**Target minimum direct gap for Cs2O (R-3m), varying the thickness of a film with (11-20) faces**

For Cs2O (R-3m), the thickness of a film with (11-20) faces is varied until the minimum direct gap is 1.118 eV within 0.001 eV. Each run is an r2SCAN calculation in GPAW. Runs are possible only at 4.1, 6.2, 8.3 and 10.3 Å.

Run one is at 4.1 Å and gives 1.055 eV. Since the first run was at the end of the range and already came out too low, the search can move in one direction only. 6.2 Å gives 1.118 eV. This is within the tolerance, so the search ends.